At what pressure does the mean nearest-neighbour distance of ScCu3Se3 (R-3) reach 2.382 Å, to within 0.003 Å? Calculations with r2SCAN in VASP answer the question. Only certain settings are open to the calculations here, namely 0, 5, 10 and 15 GPa.

A first calculation at 5 GPa comes out at 2.426 Å. At this point the value is too high. It is well established that pressure usually brings the atoms closer together, so 15 GPa is the sensible next step. It gives 2.384 Å. That lies within the tolerance, and no further runs are needed.